## Search among crystals of two elements for a target band gap

The aim was to find which of 12 crystals of two elements had a band gap of 1.165 eV, within 0.200 eV. The band gap was calculated for one candidate at a time with PBEsol+D3(BJ) in Quantum ESPRESSO. All crystal structures came from an earlier relaxation with r2SCAN. The following table lists the mean atomic mass of each candidate, which was known before any calculation.

```
candidate           mean atomic mass (u)
AlN (rock salt)                       20
SnTe2 (Fd-3m)                        125
SiO2 (Pbcn)                           20
Al2Cu (I4/mmm)                        39
GeO2 (rutile)                         35
AlSb (zinc blende)                    74
InN (wurtzite)                        64
GaN (rock salt)                       42
InAg (P4/mmm)                        111
SiC (zinc blende)                     20
CuSn (NiAs type)                      91
InF3 (R-3c)                           43
```

Candidates were chosen using a trend seen in earlier results for crystals of two elements, where a higher mean atomic mass mostly came with a smaller band gap. The first calculation, for GeO2, gave a band gap of 1.694 eV. Since the value was too high, InF3 was calculated next, as its mean atomic mass of 43 u was higher. The result was 4.126 eV. InF3 did not follow the rule of thumb, and its result lay further from the target. The mean atomic mass was thus not all that counted, and the search went on. Being too high, this pointed to a crystal with a higher mean atomic mass. The choice was CuSn, with 91 u, and it gave 0.000 eV. A straight line through the last two results put the target at a mean atomic mass of about 77 u. Of the crystals left, AlSb came nearest (74 u), and it gave 1.156 eV. This crystal satisfied the target within the tolerance, and no further candidates were checked.